So, for SrGaSnH (P3m1): which biaxial strain in the (0001) plane brings its minimum direct gap to 0.384 eV, to within 0.020 eV? We'll work it out with PBEsol, using VASP 6.6.1. Keep in mind that the choices are -0.8, 0, +0.8 and +1.6 %. We can't do a run at any other setting.

Our first run is at +0.8 %, and it comes out at 0.486 eV. We're over the target. To see which way things go, we try +1.6 %, and that gives 0.380 eV. That's within the tolerance of the target, so we can stop here. To hit 0.384 eV exactly, interpolation between the runs suggests about +1.570 %.